We seek, among 14 tungsten vacancies, a crystal with a defect formation energy of 4.8 eV. A deviation of 0.1 eV is accepted. Each candidate is calculated separately with MACE-MPA-0+D3(BJ), using MACE 0.3.16.

Earlier calculations give the maximum shift of a host atom for every candidate. The following table lists them.

```
candidate	crystal structure	defect	max. shift of a host atom (Å)
WMoTeSe3	Imm2	W vacancy (next to 2 Se and 4 Te), cell of 23 atoms	0.41
WS2	P6_3/mmc	W vacancy, cell of 23 atoms	0.09
WMoSe4	P-6m2	W vacancy, cell of 23 atoms	0.15
WMoTe2S2	P3m1	W vacancy, cell of 23 atoms	0.20
WSi2	P6_222	W vacancy, cell of 26 atoms	0.13
W4SeS7	P3m1	W vacancy (site 1 of 4), cell of 47 atoms	0.12
W4Se3S5	Cm	W vacancy (site 1 of 4), cell of 23 atoms	0.16
W2Se3S	P3m1	W vacancy (next to 3 S and 3 Se), cell of 23 atoms	0.13
W4TeSe7	P3m1	W vacancy (site 2 of 4), cell of 35 atoms	0.13
WMoSe2S2	P-6m2	W vacancy, cell of 23 atoms	0.10
W2Mo2TeSe7	P3m1	W vacancy (site 2 of 2), cell of 35 atoms	0.19
WSeS	P-6m2	W vacancy (next to 6 S), cell of 23 atoms	0.10
WSe2	P6_3/mmc	W vacancy, −1.2% biaxial strain in the (0001) plane, cell of 23 atoms	0.15
W2SeS3	P-6m2	W vacancy (site 2 of 3), cell of 35 atoms	0.15
```

We draw on earlier results for tungsten vacancies. In these, a larger maximum shift of a host atom usually comes with a lower defect formation energy. The search is guided accordingly.

The first candidate is the W vacancy in W2Se3S. Its defect formation energy comes out as 3.6 eV.

This is too low. The next candidate should have a smaller maximum shift of a host atom. We take the W vacancy in WS2, with a maximum shift of a host atom of 0.09 Å. It gives 4.8 eV.

The search is complete after two runs. This is the crystal sought.